HSE06+D3(BJ) calculations in VASP are used to identify, among 12 crystals of three elements, a crystal whose minimum direct gap equals 2.52 eV within 0.09 eV. One candidate is calculated at a time. All calculations were carried out on structures previously relaxed with PBE.

The candidates are listed below together with their known mean atomic masses.

| candidate | mean atomic mass (u) |
|---|---|
| Zn2CdO3 (P3m1) | 48.53 |
| Zn2CdSe3 (P3m1) | 80.01 |
| MgZn2N2 (P-3m1) | 36.62 |
| Ga4As3P (Cm) | 66.83 |
| AlIn3P4 (Amm2) | 61.92 |
| NaCuO (I4/mmm) | 34.18 |
| Hg5PbSe6 (P3m1) | 140.33 |
| LiAgF2 (P6_3/mmc) | 38.20 |
| Al2SbP (R3m) | 51.67 |
| Ag2BrCl (P4/mmm) | 82.77 |
| AlInS3 (R3c) | 47.60 |
| GaInAs2 (P3m1) | 83.60 |

The choice of candidates is guided by earlier results for crystals of three elements, in which those with a higher mean atomic mass mostly show a smaller minimum direct gap.

1. A value of 0.44 eV is obtained for Hg5PbSe6, the first candidate.
2. As the result is too low, Zn2CdSe3 is calculated next, its mean atomic mass of 80.01 u being lower. It yields 1.75 eV.
3. The target is estimated at a mean atomic mass of about 44.55 u by a straight line through the last two points, and AlInS3, with 47.60 u, is the closest remaining choice. It gives 2.52 eV.

The target of 2.52 eV is thus met by this crystal, and no further candidates were examined.